## Thickness of a hydrogen-capped film with (001) faces as a control on the minimum direct gap of Sn (diamond)

For Sn (diamond), the goal is a minimum direct gap of 0.6 eV within 0.1 eV, and the thickness of a hydrogen-capped film with (001) faces that gives it is sought through PBEsol calculations in VASP. The available settings were limited to 4.9, 6.5, 8.2 and 9.8 Å.

With the setting at 6.5 Å, the first result is 1.2 eV. A second run at 4.9 Å is needed, because the value is too high and one point alone does not show the direction. It gives 1.7 eV. Moving the wrong way, the value drifted from the target, so the search turns to 9.8 Å, which gives 0.6 eV. Here the target of 0.6 eV is met within the tolerance, after three runs in total.